Finding a wanted density of states near the Fermi level among films with (010) faces that contain arsenic

Which of 10 films with (010) faces that contain arsenic has a density of states near the Fermi level of 0.382 states/eV per atom, within 0.020 states/eV per atom? The density of states near the Fermi level is calculated one candidate at a time with PBE in GPAW.

The mean nearest-neighbour distance of each candidate is known from earlier calculations:

| candidate | crystal structure | film | mean nearest-neighbour distance (Å) |
|---|---|---|---|
| Ba2AlAs(010) | Amm2 | 5.1 Å | 2.95 |
| CoAgAs4(010) | P2_1/c | 12.0 Å | 2.35 |
| Ga2As(010) | – | 12 Å, As at the surface | 2.58 |
| Ta2AsP(010) | Imm2 | 8.5 Å | 2.54 |
| Cs2ZrAsP(010) | Immm | 10.7 Å | 2.94 |
| Mo2AsP(010) | Pmc2_1 | 6.4 Å | 2.39 |
| CuAsS(010) | Pnma | 3.8 Å | 2.24 |
| Nb3AsP2(010) | Imm2 | 15.2 Å | 2.51 |
| TiAlAs(010) | Fdd2 | 8.9 Å | 2.61 |
| TaNbAsP(010) | Imm2 | 8.5 Å | 2.53 |

Among films with (010) faces that contain arsenic, earlier results link a larger mean nearest-neighbour distance to a higher density of states near the Fermi level in most cases. We use this to choose.

The first candidate is Mo2AsP(010). Its density of states near the Fermi level comes out at 0.702 states/eV per atom. Too high. Next is CuAsS(010), whose mean nearest-neighbour distance is smaller at 2.24 Å. The result is 0.180 states/eV per atom. Linear estimate: a mean nearest-neighbour distance of about 2.30 Å. Nearest candidate left: CoAgAs4(010), with 2.35 Å. Result: 0.370 states/eV per atom. This meets the target of 0.382 states/eV per atom. The search ends here.